Finding the biaxial strain in the (001) plane that gives AlInCdO4 (Imma) its desired volume per atom

At which biaxial strain in the (001) plane does the volume per atom of AlInCdO4 (Imma) reach 12.93 Å³, within 0.02 Å³? Calculations with PBE in Quantum ESPRESSO 7.5 are used to answer this question. Calculations are available only at the following settings: 0, +1.5, +3 and +4.5 %.

The search begins at 0 %, where the result is 12.50 Å³. It is well established that stretching a crystal usually gives it more volume. As the current result was too low, the setting +3 % was the sensible next choice, and it returned 12.79 Å³.

On a linear estimate from the last two runs, the target lies near +4.4 %. The nearest setting on offer is +4.5 %, with a result of 12.93 Å³. The value is acceptably close to 12.93 Å³, and no further runs are required.